Using PBE in VASP, the refractive index is calculated for one candidate after another, in order to find which of 12 crystals that contain tantalum reaches 2.21 within 0.01.

For each candidate, the band gap has already been calculated. The values are as follows.

| candidate | structure | band gap (eV) |
|---|---|---|
| Li2TaNbO6 | Pmm2 | 1.91 |
| Ca2Ta2O7 | Fd-3m | 2.31 |
| Mg2ScTaO6 | Pmm2 | 2.60 |
| YTaO4 | I-4m2 | 2.52 |
| LaTaSi2O8 | I-4m2 | 2.97 |
| Mg2TaAlO6 | P4/mmm | 1.70 |
| Sr2TaAlO6 | Fm-3m | 3.60 |
| KTaO3 | cubic perovskite | 2.11 |
| KNaTaNbO6 | F-43m | 1.84 |
| Na3TaSe4 | I-43m | 1.63 |
| K2TaSbO6 | Fm-3m | 2.24 |
| TaCu3S4 | P-43m | 1.93 |

The choice is guided by earlier results for crystals that contain tantalum: where the band gap is larger, the refractive index mostly takes a smaller value.

1. The search begins with Sr2TaAlO6. Its refractive index is calculated to be 2.08.
2. The value is too low. Taking LaTaSi2O8 next, whose band gap is 2.97 eV and thus smaller, gives 2.07.
3. For LaTaSi2O8, the result moved in the wrong direction, which shows that the band gap is not the sole guide. The search is continued. To raise the result, the search moves to a smaller band gap: YTaO4, with 2.52 eV, gives 2.11.
4. Since the value is too low, a candidate with a smaller band gap is chosen, namely KTaO3 (2.11 eV). The calculation gives 2.34.
5. The last two results suggest, by a linear estimate, a band gap of about 2.34 eV. Ca2Ta2O7 is closest among those left, at 2.31 eV. It yields 2.21.

This crystal therefore satisfies the condition, and the search ends after five runs.